# Searching among crystals that contain zinc for a given formation energy

The target is a formation energy of -1.792 eV/atom, within 0.070 eV/atom, among 13 crystals that contain zinc. Each candidate is calculated separately with r2SCAN in VASP.

Earlier calculations supply the following values of mean nearest-neighbour distance:

```
candidate              mean nearest-neighbour distance (Å)
Zn2SiGeAs4 (Pc)                                      2.389
ZnCdTe2 (Pmn2_1)                                     2.694
Zn3Ag3Sn2 (Pmm2)                                     2.796
Zn3PbTe4 (P-43m)                                     2.744
MgZn3O4 (R3m)                                        1.970
ZnNi (P4/mmm)                                        2.488
LaZn (CsCl type)                                     3.251
ZnSnO3 (R32)                                         2.031
ZnSbAsO (P4/nmm)                                     2.403
MgZn2CdS4 (Cm)                                       2.376
SrZn2N2 (P-3m1)                                      2.234
ZnInGe (half-Heusler)                                2.793
Zn4SeS3 (Pm)                                         2.345
```

Earlier results for crystals that contain zinc show that those with a larger mean nearest-neighbour distance mostly have a higher formation energy. This guides the choice.

The first result, for Zn3PbTe4, is -0.395 eV/atom. The value is too high, so ZnSnO3 is tried next for its smaller mean nearest-neighbour distance of 2.031 Å. It gives -1.745 eV/atom. Being close enough to -1.792 eV/atom, this crystal ends the search.